We want to find the strain along [001] under uniaxial stress at which the density of LaTiAlPbO6 (F-43m) reaches 7.485 g/cm³, within 0.005 g/cm³. We answer this with calculations using PBEsol in GPAW 26.7.0. Only the following settings are possible for the runs: 0, +1, +2 and +3 %.

At 0 %, the first run gives 7.513 g/cm³. It is known that stretching a crystal usually lowers its density. The current value is too high, so the next setting was +2 %. This run gave 7.450 g/cm³. A linear estimate from the last two runs gives about +0.9 %. The closest setting we have is +1 %. The run there gives 7.482 g/cm³. This is within the tolerance, and the search is finished.